Which pressure gives CuPd (CsCl type) a mean nearest-neighbour distance of 2.5289 Å? We accept results within 0.0030 Å. The calculations use the unnamed code with r2SCAN. Only a fixed set of settings can be used. These are 0, 4, 8, 12 and 16 GPa.

Our first calculation is at 0 GPa. It yields 2.5808 Å.

The last run gives a value that is too high. The next setting follows from the fact that pressure usually brings the atoms closer together. It is 4 GPa, and it gives 2.5620 Å.

A linear estimate puts the target at about 11.0 GPa. We choose the nearest setting, 12 GPa. The run gives 2.5302 Å.

We have reached the target. The setting is 12 GPa, and the value is 2.5302 Å.